## Finding the share of Si replaced by Ge at which SiC (zinc blende) reaches a target bulk modulus

At which share of Si replaced by Ge does the bulk modulus of SiC (zinc blende) reach 190 GPa, within 2 GPa? I answer this with r2SCAN calculations in VASP. The settings I can compute are limited to 0, 25, 50, 75 and 100 %.

Run one, at 75 %: 198 GPa. This is too high. A single run does not tell me the direction, so I add a run at 25 % and get 218 GPa.

The linear estimate from the last two runs is about 95 %. I run the closest setting, 100 %, and get 190 GPa. The value is close enough to 190 GPa, so I end the search after three runs.